# GeO2 (rutile): setting the transverse speed of sound by share of Ge replaced by Si

We look for the share of Ge replaced by Si that brings the transverse speed of sound of GeO2 (rutile) to 4.6 km/s (tolerance 0.1 km/s), calculating with PBEsol in Quantum ESPRESSO. Runs are only possible at the settings 0, 25, 50, 75 and 100 %.

We start at 25 % and obtain 5.0 km/s. Too high, but one run alone gives no direction. A second run at 50 % gives 5.5 km/s. A straight line through the two latest runs hits the target near 5 %, so the next run is at 0 %. It gives 4.6 km/s. The result lies within the tolerance, and the search ends after three runs.